**Adjusting biaxial strain in the (001) plane to reach a chosen mean nearest-neighbour distance in GaB2PN2 (I-4m2)**

Calculations with r2SCAN in VASP 6.6.1 were used to find the biaxial strain in the (001) plane that brought the mean nearest-neighbour distance of GaB2PN2 (I-4m2) to 1.7826 Å, within 0.0020 Å. Settings available for the runs: 0, +1.2, +2.4 and +3.6 %. Nothing in between could be run.

The first run, at +3.6 %, gave 1.8203 Å. The value so far was too high. Since stretching a crystal usually moves its atoms apart, the next run used +2.4 %, on the side this pointed to, and gave 1.8077 Å. The last two results, joined by a straight line, put the target near 0.0 %. The next run was at 0 %, the closest available, and gave 1.7824 Å. That met the target within the tolerance. The search was closed after three runs.